The question addressed here is which biaxial strain in the (001) plane yields an in-plane stress of -2.647 GPa for FeCo (CsCl type), within 0.300 GPa. It is answered by MEAM calculations in LAMMPS. Only the settings -2, -1, +1 and +2 % could be sampled in the runs.

Starting at +2 %, the calculation yields 3.253 GPa.

It is known that more stretching needs more tensile stress. With the value so far too high, -1 % was therefore calculated next, giving -1.377 GPa.

The straight line through the two latest values crosses the target at roughly -1.8 %. Accordingly, -2 % is chosen as the nearest available setting, and -2.476 GPa is obtained.

The result therefore agrees with the target of -2.647 GPa within the tolerance, so no further runs were made. In total, three runs were required.